This experiment determines, with r2SCAN+D3(BJ) in GPAW 26.7.0, the pressure at which Ga6In2Te3Se5 (P3m1) has a lattice parameter a within 0.0020 Å of 3.9292 Å. Only the settings 0, 0.5, 1 and 2 GPa are available for the calculations.

First setting: 2 GPa. Result: 3.8926 Å. The current result is too low. It is known that pressure usually shortens the lattice parameters, so the search moves to 1 GPa, where the value is 3.9158 Å. The last two runs, joined by a straight line, place the target at about 0.42 GPa. At 0.5 GPa, the nearest setting available, the result is 3.9281 Å. This is within the tolerance, and the search ends.